The mean nearest-neighbour distance of Ir (hcp) should come to 2.688 Å (tolerance 0.002 Å). The biaxial strain in the (11-20) plane is varied, and each setting is calculated with r2SCAN in the unnamed code. Calculations are limited to 0, +1.2, +2.4 and +3.6 %.

Run 1, at 0 %, yields 2.714 Å. First run used the outermost setting, and the value was too high. That leaves settings on one side only. Next: +1.2 %, which gives 2.707 Å. Straight-line estimate: +4.5 %. The run at +3.6 %, nearest to it, yields 2.670 Å. A straight line through the last two runs reaches the target at about +2.4 %. The nearest available setting is +2.4 %, which gives 2.688 Å. Close enough to 2.688 Å. Stopped after four runs.

The table gives every run from this search, in order of execution.

| strain (%) | mean nearest-neighbour distance (Å) |
|---|---|
| 0 | 2.714 |
| 1.2 | 2.707 |
| 3.6 | 2.670 |
| 2.4 | 2.688 |